Using PBE in SIESTA, candidates from 12 crystals that contain lithium are calculated one after another until one has a minimum direct gap of 7.54 eV, within 0.30 eV. The candidates and their known mean atomic masses:

| candidate | mean atomic mass (u) |
|---|---|
| LiGeBO4 (I-4) | 22.05 |
| Li2YScS4 (C2/m) | 34.50 |
| Li2NbSbO6 (R3) | 32.45 |
| LiF (rock salt) | 12.97 |
| Li2CdSiS4 (I-4) | 35.33 |
| LiBiS2 (R-3m) | 70.01 |
| LiF (wurtzite) | 12.97 |
| Li3AsO4 (Pnma) | 19.97 |
| Li2AlAgN2 (Pmn2_1) | 29.46 |
| SrLi4Se2Br2 (P4/mmm) | 48.13 |
| LiTi2SbS6 (R3) | 41.68 |
| Li5HfP3 (C2/c) | 34.01 |

The choice is guided by earlier results for crystals that contain lithium: where the mean atomic mass is higher, the minimum direct gap is mostly smaller. LiBiS2 is run first and yields 1.41 eV. To bring the value up, Li2NbSbO6 follows, whose mean atomic mass of 32.45 u is lower. Result: 2.91 eV. Too low, so next is LiF (wurtzite), with its lower mean atomic mass (12.97 u). It comes out at 7.39 eV. This is the crystal that was sought, and the search ends.